Using biaxial strain in the (001) plane to steer NbMnAlCo (F-43m) toward a chosen maximum zone-centre phonon frequency without LO shift

This search concerns NbMnAlCo (F-43m): which biaxial strain in the (001) plane gives a maximum zone-centre phonon frequency without LO shift of 332.76 cm⁻¹, within 0.80 cm⁻¹? Each run is a MACE-MPA-0 calculation in MACE 0.3.16. The settings available for the runs are -1.5, -1, -0.5 and 0 %, and no others.

The search opens with a run at 0 %, which gives 321.83 cm⁻¹.

The value from the first run, made at the extreme setting, is too low. With only one direction left, we take -0.5 % next. The result is 327.58 cm⁻¹.

A straight line through the last two runs reaches the target at about -0.95 %. The nearest available setting is -1 %, which gives 333.22 cm⁻¹.

This meets the target of 332.76 cm⁻¹ within the tolerance. The search is complete.

For reference, here are all the runs from this search, in the order they were carried out:

```
strain (%)  max. phonon at Γ, no LO shift (cm⁻¹)
0                                         321.83
-0.5                                      327.58
-1                                        333.22
```